Here, 15 films with (110) faces are candidates, and the task is to find one whose ionisation energy is 4.82 eV, within 0.10 eV. Ionisation energy is calculated for each in turn with r2SCAN in GPAW 26.7.0. Values of the band gap from earlier calculations are collected below for all candidates.

```
candidate,crystal structure,film,band gap (eV)
AlP(110),zinc blende,5.8 Å,0.717
Cs2Te3(110),Cmc2_1,6.9 Å,1.380
SnPbTe2(110),P4/mmm,9.5 Å,0.454
Sr2SeS(110),P4/mmm,12.4 Å,2.881
ZnSe(110),zinc blende,12.0 Å,2.256
TlCuSe2(110),I-42d,8.3 Å,0.278
CuCl(110),zinc blende,7.5 Å,1.972
SiC(110),zinc blende,"12.3 Å, H-capped",2.213
Ge2N2O(110),Cmc2_1,9.8 Å,2.547
Na3Sb(110),Fm-3m,8.0 Å,0.379
AlAs(110),zinc blende,10.0 Å,1.179
V2Zn2O7(110),C2/m,5.0 Å,2.813
Ba2YTaO6(110),Fm-3m,8.9 Å,2.633
AlCuS2(110),I-42d,7.4 Å,2.077
ZnSnSb2(110),I-42d,4.4 Å,0.678
```

The choice is guided by earlier results for films with (110) faces: those with a larger band gap mostly have a higher ionisation energy. First, Na3Sb(110) is calculated, giving 3.63 eV. Since the result is too low, Cs2Te3(110) is chosen for its larger band gap (1.380 eV). It gives 4.11 eV. From a linear estimate through the last two results, the target lies near a band gap of 2.861 eV. The closest remaining candidate is Sr2SeS(110), at 2.881 eV, giving 4.78 eV. With the target of 4.82 eV met within the tolerance, this crystal is the one that was looked for.